### Effect of pressure on the mean nearest-neighbour distance of LaScO3 (P3m1)

At which pressure does the mean nearest-neighbour distance of LaScO3 (P3m1) reach 2.171 Å, within 0.001 Å? Calculations with WC in GPAW answer this. Values are available at 0, 1.5, 3 and 4.5 GPa. Other settings have no entries.

The search begins at 0 GPa, with a result of 2.179 Å. So far the result is too high. We know that pressure usually brings the atoms closer together. This points to 3 GPa, which gives 2.171 Å. The result is within the tolerance, so no further run is needed.